### Locating the strain along [001] under uniaxial stress at which AlRu (CsCl type) reaches a target transverse strain

The target is a transverse strain of 0.81 % for AlRu (CsCl type), with a tolerance of 0.08 %. We vary the strain along [001] under uniaxial stress and calculate each setting with SevenNet-l3i5 in SevenNet. Keep in mind that calculations can be run only at -2.4, -1.2, +1.2 and +2.4 %, so the answer has to be one of these settings.

The first run, at +2.4 %, gives −0.71 %. The result so far is too low, and a crystal that is stretched in one direction usually shrinks across it. On that basis the search continues with −1.2 %, which returns 0.38 %. Drawing a straight line through the last two results, we expect the target at about −2.6 %. The nearest setting we can use is −2.4 %, and it gives 0.79 %. With this result inside the tolerance, the search is complete. It took three runs in total.